**A crystal of specified volume per atom from crystals that contain gallium**

PET-MAD-S 1.6+D3(BJ) calculations in UPET, one candidate at a time, seek a volume per atom of 9.40 Å³ (within 0.70 Å³) among 10 crystals that contain gallium.

The table gives the mean atomic mass, already known, for every candidate.

```
candidate	mean atomic mass (u)
AlGa3O6 (Cm)	33.21
GaAlP2 (P3m1)	39.66
Sc2Al2GaN5 (C2/m)	28.36
Y2Sc2GaInN6 (C2)	44.69
ScGaN2 (R-3m)	35.67
Al3Ga3Sb3As2P (P31m)	69.68
Al2Ga3Sb5 (I-4m2)	87.19
YGa2N3 (P3m1)	45.06
V2GaBiO8 (P-1)	42.38
Ga2Te2ICl (P2/m)	92.83
```

The choice is guided by earlier results for crystals that contain gallium: where the mean atomic mass is higher, the volume per atom is mostly larger as well.

The first candidate is Ga2Te2ICl, with a volume per atom of 31.90 Å³. The result is too high, so AlGa3O6 follows, with a lower mean atomic mass of 33.21 u. It yields 10.10 Å³. This crystal meets the target 9.40 Å³ within the tolerance and ends the search after two runs.